**Picking one of the point defects in crystals that contain tin by its change in volume per atom**

Using optB88-vdW in SIESTA 5.4.2, we calculate the change in volume per atom of 9 point defects in crystals that contain tin, one at a time, until we find one at 2.1 % within 0.2 %.

From earlier calculations, we already know the distance to the site's neighbours of each candidate. The table below lists these values.

\begin{tabular}{lrrr}
\hline
candidate & crystal structure & defect & mean distance to neighbours (Å) \\
\hline
Sn2Se3S & P2\_1/m & 25\% In & 2.772 \\
SnPbO2 & Imma & 25\% Al & 1.879 \\
TiSnSe4 & P3m1 & As-doped, cell of 24 atoms & 2.598 \\
SnS2 & P6\_3mc & 25\% Hf & 2.576 \\
IrSn2 & fluorite & 12.5\% Ge & 2.712 \\
CuAu2Sn3 & P-3m1 & 5.56\% Sb & 2.870 \\
CuAg2Sn & P2\_1/m & 25\% Pb, −1.2\% biaxial strain in the (001) plane & 3.207 \\
Sn4Se3S5 & P3m1 & 25\% Bi & 2.894 \\
SiGe2Sn & R3m & 25\% B & 2.247 \\
\hline
\end{tabular}

For point defects in crystals that contain tin, earlier results point to a simple trend: the distance to the site's neighbours and the change in volume per atom tend to rise together, so a larger distance to the site's neighbours mostly means a larger change in volume per atom. That trend guides our choice. Our first calculation is for IrSn2 with 12.5% Ge, with a result of -2.2 %. That is too low, so next we take a crystal with a larger distance to the site's neighbours: Sn4Se3S5 with 25% Bi, whose distance to the site's neighbours is 2.894 Å. It gives 2.0 %. This crystal matches the target of 2.1 %, so the search ends after two runs.